Selecting a crystal with a set defect formation energy from aluminium vacancies

Among 11 aluminium vacancies, the workflow seeks one with a defect formation energy within 0.300 eV of 4.128 eV, calculating the defect formation energy with r2SCAN in VASP for one candidate at a time. From earlier calculations, the candidates have the following values of outward shift of the neighbours:

\begin{tabular}{lrrr}
\hline
candidate & crystal structure & defect & mean outward shift of neighbours (Å) \\
\hline
TiAl6W & C2/m & Al vacancy (next to 8 Al, 3 Ti and 1 W), cell of 23 atoms & -0.04 \\
AlIn2As2N & Imm2 & Al vacancy, cell of 29 atoms & 0.76 \\
Al2PN & R-3m & Al vacancy, cell of 27 atoms & -0.01 \\
AlIr & R-3m & Al vacancy, cell of 31 atoms & -0.03 \\
ScAl2P3 & P-6m2 & Al vacancy, cell of 23 atoms & -0.01 \\
ScAlO3 & R32 & Al vacancy, cell of 39 atoms & 0.24 \\
La3Al11 & Immm & Al vacancy (12-fold site), cell of 27 atoms & 0.00 \\
Sc3Al2InN6 & C2 & Al vacancy (site 2 of 2), cell of 35 atoms & 0.17 \\
Al4CuRu & P4/mmm & Al vacancy, cell of 23 atoms & -0.07 \\
Al2RhIr & P4/mmm & Al vacancy, cell of 31 atoms & 0.01 \\
TiAl2 & I4\_1/amd & Al vacancy (next to 8 Al and 4 Ti), cell of 23 atoms & 0.00 \\
\hline
\end{tabular}

Earlier results for aluminium vacancies indicate that those with a larger outward shift of the neighbours mostly have a higher defect formation energy, and the search uses this.

Starting with the Al vacancy in Al4CuRu, the result is 1.598 eV. Too low. A candidate with a larger outward shift of the neighbours is next, the Al vacancy in Sc3Al2InN6 (0.17 Å), which gives 8.141 eV. From a straight line through the last two runs, the target lies near an outward shift of the neighbours of 0.02 Å. The Al vacancy in Al2RhIr (0.01 Å) is nearest among the rest and gives 2.248 eV. After three runs, the search stops with no crystal found. The results and the guiding rule place the required outward shift of the neighbours between 0.01 Å and 0.17 Å. None of the remaining candidates lies there, and the nearest value obtained is 2.248 eV, for the Al vacancy in Al2RhIr.